To find a density of 6.644 g/cm³, within 0.100 g/cm³, among 11 crystals that contain strontium, we calculate the density of single candidates in turn, with PBE in the unnamed code.

The following table gives the mean atomic mass of all candidates, known before the search begins.

| candidate | structure | mean atomic mass (u) |
|---|---|---|
| SrCdPF | P4/nmm | 63 |
| SrTi2PbO6 | P4mm | 49 |
| Sr2NbAlO6 | P4/mmm | 39 |
| SrHf2SnO6 | Amm2 | 66 |
| BaSrZrHfO6 | Pmmm | 59 |
| SrHfO3 | cubic perovskite | 63 |
| Sr3LiSbO6 | R-3c | 44 |
| SrEuO2 | P2/m | 68 |
| BaSrRuPbO6 | I-4 | 63 |
| SrHf2PbO6 | P4mm | 75 |
| Sr3Zr2SnO9 | Cmmm | 47 |

For crystals that contain strontium, earlier results suggest that mean atomic mass and density mostly rise together. A candidate with a higher mean atomic mass is therefore likely to have a higher density, and we choose accordingly.

First we calculate SrHf2PbO6 and find 8.561 g/cm³. Since we are above the target, we choose a crystal with a lower mean atomic mass. BaSrZrHfO6, at 59 u, gives 6.672 g/cm³. We have found it: BaSrZrHfO6, with 6.672 g/cm³, after two runs.